The question is at which strain along [100] under uniaxial stress the volume per atom of TaNbO4 (P2_1/c) reaches 11.852 Å³, within 0.009 Å³. We answer it with r2SCAN calculations in VASP 6.6.1. Each run must use one of the settings -3, -1.5, 0, +1.5 and +3 %. Other settings are not available.

At 0 %, the first calculation gives 11.779 Å³.

Known from physics: stretching a crystal usually gives it more volume. With the current value too low, the search moves to +3 % and obtains 11.851 Å³.

The target is reached within the tolerance after two runs, and the search is complete.